Using MACE with MACE-MPA-0, we search for the biaxial strain in the (001) plane at which Ga2In2GeO8 (C2/m) reaches a volume per atom of 12.48 Å³, within 0.02 Å³. Calculations are available only at the following settings: -3, -2, -1 and 0 %.

We start at 0 % and obtain 12.96 Å³. The value so far is too high. Since stretching a crystal usually gives it more volume, the next setting should lie on the side this indicates, so we try -1 %. It gives 12.80 Å³.

A straight line through the last two runs reaches the target at about -3.0 %. The nearest available setting is -3 %, which gives 12.49 Å³. This is within the tolerance of the target, so the search ends here.